NbN (WC type): the thickness of a film with (11-20) faces is sought at which the density of states near the Fermi level equals 0.578 states/eV per atom within 0.004 states/eV per atom. Runs use LDA in GPAW. Geometry relaxation was done separately, with PBE. The available settings are limited to 4.4, 5.9, 7.4 and 8.9 Å.

Starting at 4.4 Å, the calculation gives 0.867 states/eV per atom. Run one sat at the edge of the available settings and came out too high. With one side left to search, 5.9 Å is next. Result: 0.652 states/eV per atom. The step was in the right direction but too small. At 8.9 Å, further along, the result is 0.578 states/eV per atom. The target was 0.578 states/eV per atom. This result is within tolerance, and the search stops here.